Among 11 crystals that contain zinc, we looked for a crystal with an elastic constant C12 of 39.0 GPa, within 1.0 GPa. Each candidate was calculated separately with Stillinger-Weber in LAMMPS 22 Jul 2025.

Earlier calculations had given the volume per atom for every candidate. The values were as follows.

| candidate | structure | volume per atom (Å³) |
|---|---|---|
| ZnCdTe2 | R3m | 31.019 |
| Zn5TeS4 | I-4m2 | 21.681 |
| Zn6Te5S | P-4m2 | 26.845 |
| Zn5Cd2Te7 | R3m | 29.881 |
| Zn6TeSe5 | P3m1 | 23.837 |
| Zn5Te2S3 | R3m | 23.321 |
| Zn5Te2Se3 | R3m | 25.099 |
| Zn2Hg2Te2SeS | P3m1 | 27.388 |
| Zn2TeSe | P3m1 | 25.638 |
| Zn3CdHgS5 | R3m | 21.735 |
| Zn3CdSe3S | R3m | 23.240 |

Previous results for crystals that contain zinc pointed to a lower elastic constant C12 in those with a larger volume per atom, and this served as the guide for the search. The calculation for the first candidate, Zn5TeS4, gave 62.0 GPa. That was too high, so a crystal with a larger volume per atom came next: Zn2TeSe, whose volume per atom was 25.638 Å³. It gave 63.3 GPa. With Zn2TeSe, the result moved away from the target although the rule of thumb suggested otherwise, so the volume per atom was not the only factor at work. The search continued. Since the value was too high, the next candidate had a larger volume per atom. This was Zn5Cd2Te7, with a volume per atom of 29.881 Å³, and it gave 38.3 GPa. With this result close enough to 39.0 GPa, the search among the crystals was complete.